Here we have 9 crystals of space group R-3m that contain carbon, and we want the one whose longitudinal speed of sound is 5.870 km/s, give or take 0.200 km/s. The longitudinal speed of sound of each candidate gets calculated with PET-OMAD-S in UPET, one after the other. Already known for each candidate is its mean atomic mass, shown below.

```
candidate  mean atomic mass (u)
TaNbCN                       75
ZrTaC2                       74
Nb2V2WC5                     53
HfTaC2                       96
TiAlC2                       25
TiTaC2                       63
ZnB12C2                      15
AlB12C2                      12
SiC                          20
```

Going by earlier results for crystals of space group R-3m that contain carbon, those whose mean atomic mass is higher mostly have a longitudinal speed of sound that is lower. That steers the next pick. The search opens with ZrTaC2, with a longitudinal speed of sound of 6.701 km/s. That is too high, so a crystal with a higher mean atomic mass comes next: TaNbCN, with a mean atomic mass of 75 u. It gives 6.562 km/s. The value is too high. A crystal with a higher mean atomic mass is taken next, HfTaC2 (96 u), and gives 5.985 km/s. Here we have it: this crystal is the one we wanted.